At which pressure does the maximum zone-centre phonon frequency without LO shift of LiI (rock salt) reach 118 cm⁻¹, within 4 cm⁻¹? This section answers the question with PET-OMat-S calculations in UPET. Calculations are available only at 0, 1, 2, 3 and 4 GPa.

The initial run is made at 4 GPa and gives 205 cm⁻¹. A value that is too high at the extreme setting of the range leaves only one direction open. The search continued with 3 GPa and obtained 190 cm⁻¹. The direction was right, but the step fell short, so the search proceeds to 1 GPa. The result is 150 cm⁻¹. From a linear estimate through the last two points, the target lies at about -0.6 GPa. The next run therefore uses 0 GPa and gives 120 cm⁻¹. The result is close enough to 118 cm⁻¹ to lie within the tolerance, so the search stops here.